The aim is to find the share of Zr replaced by Hf at which the effective hole mass of La2Zr2O7 (Fd-3m) reaches 0.905 mₑ within 0.008 mₑ. Each run uses PBE in the unnamed plane-wave code. Only the settings 25, 50, 75 and 100 % are available for calculation.

At 100 %, the first run yields 0.746 mₑ. A value that is too low at the end of the range leaves only one direction open. This was the case for the first run. The next run used 50 %. The calculation gave 0.781 mₑ.

The last step moved toward the target without reaching it. Going further, the run at 25 % gives 0.908 mₑ. This is within the tolerance. The search is complete. An interpolation between the runs gives about 25.6 % for exactly 0.905 mₑ.